## The mean nearest-neighbour distance of Mg2GeO4 (spinel) as a function of biaxial strain in the (110) plane

We want to find the biaxial strain in the (110) plane at which Mg2GeO4 (spinel) has a mean nearest-neighbour distance of 1.8711 Å, to within 0.0010 Å. The calculations use LDA in SIESTA 5.4.2. In this set of calculations, runs are possible at -1, 0, +1 and +2 % and nowhere in between.

The first run, at 0 %, gives 1.8653 Å.

We are too low at the moment. Recall that stretching a crystal usually moves its atoms apart. Following that, we try +1 % next, which gives 1.8715 Å.

That is within the tolerance, so the search ends here after two runs.